The question is which share of Se replaced by Te brings the lattice parameter a of NbWSe4 (single layer) to 3.59 Å, within 0.01 Å. It is answered with MACE-MPA-0 in MACE. The data set covers 0, 37.5, 50, 75 and 100 % and no other settings.

We start at 50 %. This gives 3.50 Å. This is too low. One run does not show which way to go, so a second run is made at 37.5 %. It gives 3.48 Å.

The last step went the wrong way. The next run is at 75 %, on the other side. It gives 3.52 Å. The last step helped, but not enough. Next is 100 %. It gives 3.59 Å. This matches the target of 3.59 Å within the tolerance. The search stops after four runs.